Task: among 10 crystals of space group Pmm2, find one with a shear modulus of 21.9 GPa, within 2.0 GPa. Each candidate is calculated in turn with PET-OMAD-S in UPET.

The table below gives the volume per atom for each candidate. The values come from earlier calculations.

```
candidate,volume per atom (Å³)
Ti2NbAl5,15.75
GaIn3Sb3As,31.43
Ti2Al5Mo,15.30
Mg2Hg2Te2SeS,29.52
Cd3AsP,24.14
Al3Ga3P5N,18.57
ZrNbSiGe,17.18
TaNb3Sb4,20.75
TaNb3BiAsP2,17.71
Ta3VSi4,14.94
```

Among crystals of space group Pmm2, earlier results link volume per atom and shear modulus. A larger volume per atom mostly means a lower shear modulus. We pick candidates on that basis. We begin with Al3Ga3P5N and get 48.6 GPa. This is too high, so we need a larger volume per atom. Cd3AsP has 24.14 Å³. Its result is 20.3 GPa. So this is the crystal we wanted. It meets 21.9 GPa.